Finding the pressure that gives AlPd (CsCl type) the right volume per atom

This search looks for the pressure that brings the volume per atom of AlPd (CsCl type) to 12.673 Å³, to within 0.070 Å³, using PET-OMAD-S in UPET. Because runs can only be performed at 0, 5, 10 and 20 GPa, the question comes down to choosing among these settings.

At 0 GPa, the opening run comes out at 14.076 Å³. It is known that pressure lowers the volume per atom. Since the value found so far is too high, the search shifts accordingly to 10 GPa, where the result is 13.297 Å³.

Fitting a straight line to the last two points puts the target near 18.0 GPa. At 20 GPa, the nearest setting available, the result is 12.719 Å³. That is within the tolerance, so the search ends there, after three runs.

Taken together, the calculations described so far appear in the following table in the order in which they were run.

```
pressure (GPa)	volume per atom (Å³)
0	14.076
10	13.297
20	12.719
```